Among 17 crystals that contain magnesium, one with a maximum zone-centre phonon frequency without LO shift of 616.89 cm⁻¹ within 30.00 cm⁻¹ is searched for. Each candidate is calculated in turn with MACE-MPA-0 using MACE 0.3.16. Earlier calculations give the following values of mean nearest-neighbour distance for the candidates.

| candidate | structure | mean nearest-neighbour distance (Å) |
|---|---|---|
| Mg2HgSeS2 | P3m1 | 2.532 |
| Mg3Te2Se | P3m1 | 2.705 |
| MgWO4 | I4_1/amd | 1.854 |
| Mg2Ag2CO | R3m | 2.267 |
| MgGeS3 | R-3 | 2.422 |
| Mg10CdPb | P-62m | 3.154 |
| Mg3ZnSi2O8 | R-3m | 1.800 |
| Pr2MgSnO6 | P4/mmm | 2.131 |
| Mg2ZnCoO4 | P4mm | 2.138 |
| Mg2ZrO4 | spinel | 2.034 |
| MgScGaO4 | Imma | 2.028 |
| MgPb2TeSe2 | Imm2 | 2.924 |
| MgAl2O4 | spinel | 1.939 |
| MgGe2SnO7 | C2 | 1.820 |
| Mg4MnO5 | I4/mmm | 2.139 |
| MgTiNi2Bi2 | R3m | 2.610 |
| LaYMgO4 | I4mm | 2.092 |

In choosing among the candidates, use is made of the observation that, for crystals that contain magnesium, a larger mean nearest-neighbour distance mostly goes with a lower maximum zone-centre phonon frequency without LO shift. Mg2ZnCoO4 is calculated first, giving 494.22 cm⁻¹. Too low. A smaller mean nearest-neighbour distance is chosen next, that of MgScGaO4 (2.028 Å), which yields 620.13 cm⁻¹. This matches 616.89 cm⁻¹ within the tolerance, so the search is concluded with this crystal.